# A survey of crystals of space group P4/mmm that contain lead in search of a wanted volume per atom

The task is to pick, from 12 crystals of space group P4/mmm that contain lead, a crystal with a volume per atom of 24.066 Å³ within 0.600 Å³. We calculate the volume per atom with PBEsol in Quantum ESPRESSO, one candidate at a time. The following table gives the known mean atomic mass for every candidate.

```
candidate,mean atomic mass (u)
Zr3SnPb2O9,63.38
HgPdPb2O4,98.18
MgPbSe2,97.36
CaZr2PbO6,52.57
SrPbSe2,113.19
ScNbPb2O6,64.83
CaPbSe2,101.31
AlPb,117.09
Zr2GePbO6,55.83
Pb6TeSe2S3,135.41
SrZrSnPbO6,60.07
CdPbTe2,143.70
```

Earlier results help here. Among crystals of space group P4/mmm that contain lead, those whose mean atomic mass is higher mostly have a volume per atom that is larger, and this guides the choice.

Starting with CdPbTe2, we obtain 30.200 Å³. Being above the target, this points to a lower mean atomic mass, so we try AlPb at 117.09 u. It yields 24.065 Å³. This is the crystal we wanted, and the search ended after two runs.